**Finding a crystal with a target band gap among crystals that contain zinc**

The task is to find a band gap of 2.95 eV, within 0.10 eV, among 9 crystals that contain zinc. Candidates are calculated one at a time using PBEsol in GPAW.

The table below lists the mean atomic mass of each candidate, which is already known:

```
candidate    structure  mean atomic mass (u)
Zn2CdO3             Cm                    49
ZnCO3             R-3c                    25
Mg2ZnBe2O5        Imm2                    21
Zn2AlCuTe4         I-4                    91
K2ZnHgAs2        P-6m2                    82
YZn5            P6/mmm                    69
ZnSiSbP     I2_12_12_1                    62
TiZnTe4           P2/m                   104
BaZn2P2         I4/mmm                    66
```

In earlier results for crystals that contain zinc, the mean atomic mass and the band gap mostly moved in opposite directions, with a higher mean atomic mass matching a smaller band gap. This informs which candidate comes next.

The first result, for YZn5, is 0.00 eV. To raise the value, the next candidate has a lower mean atomic mass. This is Mg2ZnBe2O5 at 21 u, giving 2.96 eV. With this, the crystal that was looked for is found.